Setting the density of states near the Fermi level of LiAlSi (P4/nmm) through the share of Al replaced by Cd

For LiAlSi (P4/nmm), the aim is to find the share of Al replaced by Cd at which the density of states near the Fermi level becomes 0.147 states/eV per atom, within 0.004 states/eV per atom. This was done with r2SCAN, using the unnamed plane-wave code. Keep in mind that we can run it at 0, 6.25, 12.5 and 25 %, and at no other setting.

At 25 %, the first calculation gave 0.200 states/eV per atom. Next comes 12.5 %, with a result of 0.148 states/eV per atom. The reason for this choice is that the first run, at an end of the available settings, gave a value that was too high, which leaves only one side open. This result is close enough to 0.147 states/eV per atom, so no further runs are needed. The search took two runs in total.